We seek the pressure that brings the minimum optical phonon frequency of ZnNi2Ge (Heusler) to 144.06 cm⁻¹, within 0.90 cm⁻¹, using PBE calculations in the unnamed code. The admissible settings are 0, 1.5, 3 and 6 GPa, and no others.

The first run is at 1.5 GPa and gives 139.45 cm⁻¹. Below the target, with no direction known from a single run. Run 2, at 0 GPa: 134.75 cm⁻¹.

A straight line through the last two runs reaches the target at about 3.0 GPa. The nearest available setting is 3 GPa, which gives 144.14 cm⁻¹. The target is 144.06 cm⁻¹, and this result is within the tolerance. Total: three runs.